## Searching crystals of four elements for a target band gap

Among 13 crystals of four elements, we look for a band gap of 2.264 eV, with a tolerance of 0.100 eV. The band gap is calculated with G0W0@r2SCAN in VASP, one crystal after another. The structures used here come from an earlier relaxation with PBEsol.

We already know the mean atomic mass of all candidates. It is listed here.

```json
[
  {"candidate": "ZnCdTeSe", "structure": "P3m1", "mean atomic mass (u)": 96.1},
  {"candidate": "ZnBeTeSe", "structure": "P3m1", "mean atomic mass (u)": 70.2},
  {"candidate": "AlGaSbAs", "structure": "R3m", "mean atomic mass (u)": 73.3},
  {"candidate": "Al2Ag2SO3", "structure": "C2", "mean atomic mass (u)": 43.7},
  {"candidate": "Li2Mg2BiAs", "structure": "P-4m2", "mean atomic mass (u)": 57.7},
  {"candidate": "LaAl2BiO6", "structure": "P-3m1", "mean atomic mass (u)": 49.8},
  {"candidate": "Zr2HfTiO8", "structure": "C222", "mean atomic mass (u)": 44.7},
  {"candidate": "Ba2HfTiO6", "structure": "Fm-3m", "mean atomic mass (u)": 59.7},
  {"candidate": "Al2Ag2S3O", "structure": "C2", "mean atomic mass (u)": 47.7},
  {"candidate": "Ba2ZrTiO6", "structure": "Fm-3m", "mean atomic mass (u)": 51.0},
  {"candidate": "ZrWMoO8", "structure": "Cm", "mean atomic mass (u)": 45.4},
  {"candidate": "SnPb3Te2Se2", "structure": "R3m", "mean atomic mass (u)": 144.2},
  {"candidate": "Mg2Zn3CdS6", "structure": "P31m", "mean atomic mass (u)": 45.8}
]
```

Among crystals of four elements, a higher mean atomic mass has in earlier results mostly gone with a smaller band gap, and we use this to pick the next candidate.

We start with Li2Mg2BiAs, which gives 1.356 eV. This is too low, so we go to a crystal with a lower mean atomic mass: Al2Ag2SO3, whose mean atomic mass is 43.7 u. It gives 2.229 eV. The search ends here, since this crystal is the one sought.